Using PBE0@PBE in GPAW, calculate the minimum direct gap of 13 crystals of space group R3 one by one until one comes to 4.63 eV within 0.10 eV. All crystal structures had first been relaxed with PBEsol. The table gives the mean atomic mass of every candidate, already known before the search.

\begin{tabular}{lr}
\hline
candidate & mean atomic mass (u) \\
\hline
AlIn3O6 & 47 \\
Al3GaO6 & 25 \\
MgCdSn2O6 & 47 \\
Al3GaS6 & 34 \\
Li2ZrTeO6 & 33 \\
Al2GaInO6 & 33 \\
Ga3InO6 & 42 \\
Li4TaNb2BiO12 & 40 \\
Mg2GeSnO6 & 34 \\
Al2GaInS6 & 43 \\
Al3GaSe6 & 62 \\
WGe3Pb3O12 & 64 \\
KLiTa2S6 & 60 \\
\hline
\end{tabular}

Earlier results for crystals of space group R3 show that those with a higher mean atomic mass mostly have a smaller minimum direct gap. Used this to choose the next candidate. First candidate: AlIn3O6, minimum direct gap 4.14 eV. Too low, so next a crystal with a lower mean atomic mass: Ga3InO6 (mean atomic mass 42 u), which gives 4.62 eV. This crystal meets the target of 4.63 eV. Search ended after two runs.